Searching crystals that contain aluminium for a target Debye temperature

For 11 crystals that contain aluminium, a Debye temperature of 190 K is sought, within 20 K. One candidate at a time is calculated, using SevenNet-0 in SevenNet 0.13.0. For each candidate, the mean atomic mass is known in advance. The values are as follows.

\begin{tabular}{lr}
\hline
candidate & mean atomic mass (u) \\
\hline
Al2In2BiAs3 (R3m) & 90 \\
Ba2LiAlO4 (P4/mmm) & 47 \\
LuSc2AlO6 (P-6m2) & 39 \\
LuScAl2Se6 (P2\_1/c) & 75 \\
Sc6AlInN8 (C2/m) & 33 \\
AlIn2As2P (I-4m2) & 73 \\
YSc2AlInN5 (C2/m) & 39 \\
AlIn3Sb2P2 (Cm) & 85 \\
AlP (zinc blende) & 29 \\
AlCuSe2 (Pmn2\_1) & 62 \\
Al5Ni3Cu2 (C2/m) & 44 \\
\hline
\end{tabular}

Earlier results for crystals that contain aluminium show that those with a higher mean atomic mass mostly have a lower Debye temperature. This is used to guide the choice. For Ba2LiAlO4, taken first, a Debye temperature of 350 K is found. This is too high. So a crystal with a higher mean atomic mass is taken next: AlCuSe2, with 62 u. It gives 250 K. The target is placed at a mean atomic mass of about 71 u by a straight line. The nearest candidate left is AlIn2As2P, with 73 u. It gives 263 K. The rule of thumb fails for AlIn2As2P. Its result lies further from the target. The mean atomic mass alone is not enough. The search proceeds. We need a lower value, so we choose AlIn3Sb2P2 with its higher mean atomic mass of 85 u. It gives 201 K. The target of 190 K is met by this crystal. The search stops here.